## Finding the biaxial strain in the (001) plane that gives ZrSiO4 (I4_1/amd) a chosen density

The density of ZrSiO4 (I4_1/amd) is to be brought to 4.57 g/cm³, within 0.01 g/cm³, by choosing the biaxial strain in the (001) plane. r2SCAN calculations in the unnamed plane-wave code are used. Calculations are available only at -1, 0, +1 and +2 %.

The search starts at -1 %. This gives 4.70 g/cm³. The last result was too high. In general, stretching a crystal usually lowers its density. This led to +1 % as the next setting, with a result of 4.57 g/cm³. This is close enough to the target. The search took two runs in all.